At what biaxial strain in the (001) plane does MgAg3 (Cu3Au type) reach a Fermi velocity of 12.919 ×10⁵ m/s, within 0.030 ×10⁵ m/s? To find out, I run calculations with optB88-vdW in SIESTA 5.4.2. The setup allows runs at 0, +0.5, +1 and +1.5 %, with no settings in between or beyond these.

The run at 0 % comes out at 13.285 ×10⁵ m/s. The value from the first run, taken at an end of the range, was too high. The settings left to try all lie on the same side of it. Of these, +1 % is next, with a result of 12.910 ×10⁵ m/s. This lies within the tolerance of the target, so the search ends here. Between the runs, an interpolation puts the exact value of 12.919 ×10⁵ m/s at about +0.976 %.